A screen of crystals that contain carbon for a chosen band gap

Which of 12 crystals that contain carbon has a band gap of 1.630 eV, within 0.300 eV? Candidates were calculated one after another with GLLB-SC in GPAW 26.7.0. Structural relaxation had been carried out beforehand with LDA. Already known for all candidates, the mean atomic mass is shown below.

| candidate | structure | mean atomic mass (u) |
|---|---|---|
| Si7GeC8 | P3m1 | 23 |
| Si7SnC8 | P3m1 | 26 |
| SiC | R-3m | 20 |
| BaCO3 | Pnma | 39 |
| SnH5CBr3N2 | Amm2 | 34 |
| Si2CO6 | C2 | 18 |
| CO2 | rutile | 15 |
| Si7PbC8 | P3m1 | 31 |
| Fe3RuC4 | R3 | 40 |
| ZrSi7C8 | P3m1 | 24 |
| SnH5CI3N2 | Amm2 | 45 |
| CO2 | Fd-3m | 15 |

Guided by earlier results for crystals that contain carbon, candidates were chosen on the basis that a higher mean atomic mass mostly goes with a smaller band gap among them.

The first candidate, Si7GeC8, gives a band gap of 2.698 eV. Next, Si7SnC8 was chosen for its higher mean atomic mass of 26 u, since the previous value was too high. It yields 1.426 eV. Accordingly, this is the crystal being sought, found after two runs.